The task is to find the thickness of a film with (010) faces that brings the density of states near the Fermi level of Ni2Pd4Si3 (Amm2) to 0.273 states/eV per atom within 0.005 states/eV per atom. To this end, calculations were performed with PBEsol in the unnamed plane-wave code. The runs are restricted to 5.3, 10.6, 15.9 and 21.2 Å, and no other settings are available.

The initial run was made at 5.3 Å and produced 0.360 states/eV per atom.

The first run used the setting at one end of the range, and its value came out too high. That leaves only the settings on one side, so 15.9 Å is tried next. It gives 0.276 states/eV per atom. This value agrees with the target of 0.273 states/eV per atom within the tolerance, and the search ends here.